Tuning the mean nearest-neighbour distance of ZrP2S6 (P4_2/m) through the share of P replaced by As

The question addressed by these PBE calculations in the unnamed plane-wave code is at which share of P replaced by As the mean nearest-neighbour distance of ZrP2S6 (P4_2/m) equals 2.1003 Å, within a tolerance of 0.0060 Å. Runs can be performed at 0, 25, 50, 75 and 100 %, and at no settings in between.

The search begins at 100 %, with a result of 2.2197 Å.
The opening run sat at one end of the available settings, and the value it produced was too high. The remaining candidates all lie on one side, so 75 % comes next. Its result is 2.1861 Å.
According to a straight line through the previous two runs, the target lies at about 11 %. At 0 %, the setting closest to this, the calculation gives 2.0980 Å.
The result lies within the tolerance, and the search is complete after three runs.